We searched for the share of Si replaced by Ge that brought the density of SiO2 (P1) to 2.024 g/cm³, within 0.060 g/cm³, using MACE-MPA-0 calculations performed with MACE. The grid of settings comprised 0, 25, 50, 75 and 100 % only.

A first calculation was made at 75 % and gave 2.698 g/cm³. The value was too high. To establish which way to proceed, a second run was carried out at 50 %, with the result 2.428 g/cm³. The change was in the right direction but insufficient. Continuing to 25 % gave 2.176 g/cm³. From the last two points, a linear estimate put the target at roughly 10 %. The closest setting, 0 %, was used next and gave 1.896 g/cm³. Although the target of 2.024 g/cm³ fell between the results of the adjacent settings 0 % and 25 %, neither was within the tolerance. The nearest result was 1.896 g/cm³, obtained with 0 %. Interpolating linearly gave an estimate of about 11 % for the target.